The biaxial strain in the (0001) plane at which Hf3VS8 (P-3m1) attains a mean nearest-neighbour distance of 2.545 Å, within 0.002 Å, is sought through calculations with rVV10 in the unnamed code. Values exist only at -2, -1, 0, +1 and +2 %, with no intermediate settings.

Initially, at 0 %, the value is 2.529 Å.

With the current value too low, the search moves to +1 %, because stretching a crystal usually moves its atoms apart. This setting gives 2.537 Å.

A straight line through the last two runs reaches the target at about +2.0 %, and the nearest available setting, +2 %, gives 2.545 Å.

The result matches the target of 2.545 Å within the tolerance, so the search ends after three runs.